This run series determines the pressure at which the lattice parameter c of Ge2Sn4Te3Se3 (P2/m) reaches 10.39 Å, within 0.01 Å. Each run is a PBEsol calculation in VASP. Calculations are restricted to the settings 0, 1, 2 and 4 GPa.

The starting setting is 0 GPa. The calculated value there is 10.44 Å. The current value is too high. It is known that pressure usually shortens the lattice parameters. The search therefore moves to 1 GPa, which gives 10.39 Å. The result matches the target of 10.39 Å within the tolerance. No further runs are needed.